## Matching a wanted formation energy within a set of crystals that contain indium

We look for a formation energy of −0.64 eV/atom, within 0.09 eV/atom, among 12 crystals that contain indium. Each candidate is calculated separately. The method is SevenNet-l3i5+D3(BJ), the program SevenNet 0.13.0. Each candidate's mean atomic mass is known in advance. It is listed below.

| candidate | structure | mean atomic mass (u) |
|---|---|---|
| Al3InP2O10 | P1 | 26.11 |
| InSe | R3m | 96.90 |
| AlIn4As4P | Cm | 81.69 |
| YAl2InO6 | Imm2 | 35.37 |
| Na2InH4BrO4 | P4/nmm | 25.73 |
| In6Te4SeS | Cm | 109.20 |
| Al4In4Sb4AsP3 | R3m | 76.38 |
| Zn2AlIn3O8 | R-3m | 45.01 |
| Al2GaInO6 | R3 | 33.45 |
| GaInS3 | R32 | 56.14 |
| Na2InH4IO4 | P4/nmm | 29.64 |
| Sc3AlInN5 | Cm | 34.67 |

Among crystals that contain indium, a higher mean atomic mass mostly goes with a higher formation energy. Earlier results show this. It guides our choice.

We begin with YAl2InO6 and obtain −2.84 eV/atom.

The value is below the target. Next comes In6Te4SeS, whose mean atomic mass is higher at 109.20 u. The result is −0.35 eV/atom.

A linear estimate through the two most recent results gives a mean atomic mass of about 100.60 u. Of the candidates still available, InSe lies nearest at 96.90 u, and its result is −0.49 eV/atom.

Linear estimate puts the mean atomic mass at about 83.72 u, so AlIn4As4P (81.69 u) is next. It gives −0.24 eV/atom.

This goes against our guide. The result for AlIn4As4P is further from the target. Clearly the mean atomic mass does not decide everything. The search goes on. To bring the result down, GaInS3 was tried, having a lower mean atomic mass of 56.14 u. It gives −0.63 eV/atom.

It is within the tolerance, so the search ends with this crystal.